The target was a Debye temperature of 769.51 K, with a tolerance of 20.00 K, and the candidates were 15 crystals that contain gallium. Each run used PET-OMAD-S in UPET and covered a single candidate. The table below listed the candidates with their mean atomic mass, which was known before the search began.

\begin{tabular}{lrr}
\hline
candidate & structure & mean atomic mass (u) \\
\hline
GaIn2Sb3 & Imm2 & 110.77 \\
AlGa3SbP3 & R3m & 56.35 \\
Ga3In2Sb5 & R3m & 104.76 \\
Ta6GaPt & Pm-3 & 168.81 \\
Al2GaN3 & P-3m1 & 27.62 \\
Ga3AsPN & Imm2 & 54.85 \\
Ga3AsN2 & I-4m2 & 52.02 \\
Ga5InAs4P2 & Pm & 68.76 \\
AlGaIn4P6 & Cm & 61.82 \\
GaIn5P6 & P31m & 69.14 \\
AlGa3In8P12 & P1 & 63.60 \\
Ga6Sb3AsP2 & Pmm2 & 76.71 \\
GaCuSe2 & I-42d & 72.80 \\
ScAl6GaN8 & P1 & 24.29 \\
GaInP2 & R3m & 61.62 \\
\hline
\end{tabular}

The choice was guided by earlier results for crystals that contain gallium: among them, a higher mean atomic mass mostly came with a lower Debye temperature.

For the first candidate, GaIn5P6, the calculation gave 296.65 K. The last value fell short of the target, so ScAl6GaN8, with its lower mean atomic mass of 24.29 u, was calculated next, giving 761.75 K. This crystal fell within the tolerance, so the search was complete after two runs.